We want to find the share of Ga replaced by Al at which LiGaO2 (Pna2_1) has a density of 2.84 g/cm³, allowing a tolerance of 0.07 g/cm³. The calculations use SevenNet-l3i5 in SevenNet. Only the settings 0, 25, 50, 75 and 100 % were available for the runs.

The initial setting is 50 %, and it gives 3.35 g/cm³.

That result is too high. To see which direction lowers it, a second run is made at 0 %, giving 4.01 g/cm³.

A straight line through the last two runs reaches the target at about 89 %. The nearest available setting is 100 %, which gives 2.62 g/cm³.

From a straight line through the latest two values, the target falls at roughly 84 %. Running the nearest setting, 75 %, gives 2.99 g/cm³.

Since the settings 75 % and 100 % are neighbours and their results bracket the target of 2.84 g/cm³ without either falling within the tolerance, no available setting satisfies the requirement. The closest is 75 %, which gives 2.99 g/cm³. A straight-line estimate puts the target at about 85 %.